In this example we had 10 crystals of space group P4_2/mnm and wanted to find one with a transverse speed of sound of 3.1 km/s, within 0.1 km/s. We calculated the transverse speed of sound with PET-OMat-S in UPET, one candidate at a time. The following table shows the volume per atom for each candidate, taken from earlier calculations.

| candidate | volume per atom (Å³) |
|---|---|
| Ta2PtO6 | 12.51 |
| SiO2 | 8.05 |
| NiF2 | 11.51 |
| Ta2PdO6 | 12.41 |
| TiNi4As2 | 12.91 |
| TiO2 | 10.70 |
| ZnSe | 24.87 |
| CaTa2O6 | 12.90 |
| Tl3Ru | 25.04 |
| MnF2 | 13.81 |

Among crystals of space group P4_2/mnm, a larger volume per atom had mostly gone together with a lower transverse speed of sound in earlier results. This pattern helped us decide which candidate to try.

The search started with Ta2PdO6. The calculation gave 2.9 km/s. Since the value was too low, the next candidate needed a smaller volume per atom. We took NiF2 (11.51 Å³), which gave 3.1 km/s. That was close enough, and we had found the crystal we were after.